The target is a lattice parameter a of 3.396 Å for VSe2 (CdI2 type). A deviation of up to 0.001 Å is acceptable. We change the pressure and calculate with r2SCAN+D3(BJ) in VASP 6.6.1. Only the following settings can be chosen for a run: 0, 0.5, 1 and 1.5 GPa.

First we try 0 GPa. We obtain 3.402 Å.

The current value is too high. Here the physics helps, since pressure usually shortens the lattice parameters. The next setting is therefore 0.5 GPa. It gives 3.396 Å. The result is close enough to the target of 3.396 Å. We can stop the search now.